Calculations with CHGNet 0.3.0 in the chgnet package, done one candidate at a time, are used to find which of 11 crystals that contain lithium has a density of 3.1 g/cm³ within 0.2 g/cm³. Known values of mean atomic mass for all candidates are listed below.

| candidate | mean atomic mass (u) |
|---|---|
| LiTa2AgO6 (Cmmm) | 57 |
| NaLiICl (R3m) | 48 |
| LiGa2Rh (Heusler) | 62 |
| LiLaSO (P4/nmm) | 48 |
| Sr3LiIrO6 (R-3c) | 51 |
| LiPb (CsCl type) | 107 |
| LiTiO2 (P4/mmm) | 22 |
| LiAl2Rh (Heusler) | 41 |
| NaLiB2C2 (P-6m2) | 13 |
| Li2VAlO4 (Pmmn) | 19 |
| LiBC (P6_3/mmc) | 10 |

Among crystals that contain lithium, a higher mean atomic mass has mostly gone with a higher density in earlier results, and the search uses this to choose.

The first candidate is NaLiB2C2, with a density of 2.4 g/cm³.

The value is below the target. A candidate with a higher mean atomic mass, LiTiO2 at 22 u, gives 4.1 g/cm³.

The last two points, taken on a straight line, suggest a mean atomic mass of about 17 u. The best remaining match is Li2VAlO4, with 19 u, and its result is 3.2 g/cm³.

This is the crystal the search was looking for, found after three runs.